# Selecting from crystals of two elements by volume per atom

Among 12 crystals of two elements, one with a volume per atom of 27.5 Å³, within 2.0 Å³, is sought. Candidates are calculated one at a time with PBE in VASP.

The mean atomic mass of each candidate is already known:

| candidate | mean atomic mass (u) |
|---|---|
| InTe2 (I4_1/amd) | 123 |
| LiMo2 (Pmma) | 66 |
| LiBe2 (CdI2 type) | 8 |
| HgOs (CsCl type) | 195 |
| Y2Si (cubic Laves) | 69 |
| SbS5 (Cmmm) | 47 |
| MoH3 (ReO3 type) | 25 |
| YPb (WC type) | 148 |
| KI2 (F-43m) | 98 |
| Mg3H (P6_3/mcm) | 18 |
| Ru3S (Cu3Au type) | 84 |
| TmI4 (Fm-3m) | 135 |

The choice rests on earlier results for crystals of two elements, in which a higher mean atomic mass mostly comes with a larger volume per atom.

1. Calculated first, KI2 gives a volume per atom of 52.4 Å³.
2. The result is too high. Next is MoH3, whose mean atomic mass is lower at 25 u, and it gives 11.0 Å³.
3. By a straight line through the last two results, the target lies at a mean atomic mass of roughly 54 u. Next is SbS5 (47 u), with a result of 19.2 Å³.
4. Linear estimate from the last two results: a mean atomic mass of about 69 u. The closest remaining candidate is Y2Si, at 69 u, giving 26.2 Å³.

Its result matches the target of 27.5 Å³ within the tolerance, and the search stops after four runs.